The aim is to identify, among 11 crystals that contain bromine, a crystal whose minimum direct gap is 1.073 eV within 0.070 eV. Candidates are calculated sequentially with rev-vdW-DF2, using Quantum ESPRESSO. The table below lists the formation energy of each candidate, taken from earlier calculations.

| candidate | formation energy (eV/atom) |
|---|---|
| In2BrCl (Amm2) | −0.92 |
| PtBrCl (Cc) | −0.39 |
| CdSnBr4 (C2/m) | −1.03 |
| ZrBr4 (P2/c) | −1.68 |
| SrPbBr4 (P4/nmm) | −1.62 |
| Ge2BrN (Pmn2_1) | −0.18 |
| InCuBrCl (Amm2) | −0.57 |
| Ge3I4Br2 (P-3m1) | −0.67 |
| AlTlBr4 (C2/m) | −1.20 |
| PbBrF (P4/nmm) | −1.85 |
| SnPbBr4 (R-3m) | −1.07 |

For crystals that contain bromine, earlier results indicate that the minimum direct gap is mostly smaller where the formation energy is higher. This trend is used to select the next candidate.

1. The first calculation, for CdSnBr4, gives 2.650 eV.
2. This is above the target, so a crystal with a higher formation energy is taken next: Ge2BrN, with a formation energy of −0.18 eV/atom. It gives 1.085 eV.

The value is within the tolerance of the target, so this is the crystal that was looked for, and two runs were needed.